## Finding a crystal among crystals of four elements that has the wanted electronic permittivity

Which of these 11 crystals of four elements has an electronic permittivity of 5.46, within 0.10? The electronic permittivity is calculated with r2SCAN in the unnamed plane-wave code, one candidate at a time.

From earlier calculations, the candidates have the following values of band gap:

```
candidate   structure  band gap (eV)
Mg2SiGeN4        P2_1            4.1
Mg2GaAgS4       I-42m            2.6
Ga2InAg3S6       C2/m            1.4
Y2ScCu3O6        C2/m            2.7
AlGaTeS2           Cc            2.4
Al2Ga3InN6       P31m            2.6
GaAg2BSe4         I-4            1.3
BaCdSO           Cmcm            2.2
AlAgSiTe4         I-4            1.5
SiGeSn2O8          C2            3.4
AlGa2Ag3O6       C2/m            1.4
```

Among crystals of four elements, a larger band gap has mostly gone with a lower electronic permittivity in earlier results, and the search uses that as a guide. A first calculation for Y2ScCu3O6 gives an electronic permittivity of 4.91. The result is below the target, so the next candidate should have a smaller band gap. AlGaTeS2, with 2.4 eV, comes out at 5.48. That fits, so the search stops with this crystal.